Problem: which of 11 films that contain sulfur has an electron affinity of 3.228 eV, to within 0.080 eV? We calculate the electron affinity with r2SCAN in GPAW, one candidate at a time. Earlier calculations give the band gap of each candidate, as listed in the table below.

<table>
<tr><th>candidate</th><th>crystal structure</th><th>film</th><th>band gap (eV)</th></tr>
<tr><td>ZrSO(100)</td><td>P4/nmm</td><td>3.6 Å</td><td>2.39</td></tr>
<tr><td>SnSeS(110)</td><td>Imma</td><td>5.3 Å</td><td>1.26</td></tr>
<tr><td>Zn2BeSeS2(010)</td><td>Imm2</td><td>5.6 Å</td><td>2.69</td></tr>
<tr><td>Cs2S3(100)</td><td>Cmc2_1</td><td>15.1 Å</td><td>1.74</td></tr>
<tr><td>ZnCu2GeSe2S2(010)</td><td>Pmn2_1</td><td>13.2 Å</td><td>0.91</td></tr>
<tr><td>MgHg2S3(11-20)</td><td>P3m1</td><td>8.2 Å</td><td>1.72</td></tr>
<tr><td>CdHgSeS(11-20)</td><td>P3m1</td><td>8.5 Å</td><td>1.57</td></tr>
<tr><td>SrS(001)</td><td>rock salt</td><td>9.0 Å</td><td>3.06</td></tr>
<tr><td>Mg2SeS(110)</td><td>P4/mmm</td><td>13.3 Å</td><td>2.97</td></tr>
<tr><td>MgZnSeS(11-20)</td><td>P3m1</td><td>10.0 Å</td><td>3.07</td></tr>
<tr><td>BeS(10-10)</td><td>wurtzite</td><td>11.8 Å</td><td>3.96</td></tr>
</table>

In earlier work on films that contain sulfur, crystals with a larger band gap mostly had a smaller electron affinity. We rely on this trend, within films that contain sulfur, to pick the next candidate.

We start with SrS(001) and obtain 1.674 eV. The result is below target, so CdHgSeS(11-20), with a smaller band gap of 1.57 eV, is next. It gives 4.471 eV. From the last two results, a linear estimate gives a band gap of about 2.23 eV. Among the crystals not yet calculated, ZrSO(100) is closest with 2.39 eV. Its result is 4.305 eV. The value exceeds the target. Next is Mg2SeS(110), with a larger band gap, namely 2.97 eV. The calculation gives 2.696 eV. Drawing a straight line through the last two results, we expect the target at a band gap of roughly 2.78 eV. We take Zn2BeSeS2(010) (2.69 eV) and obtain 3.198 eV. So this is the crystal we were looking for.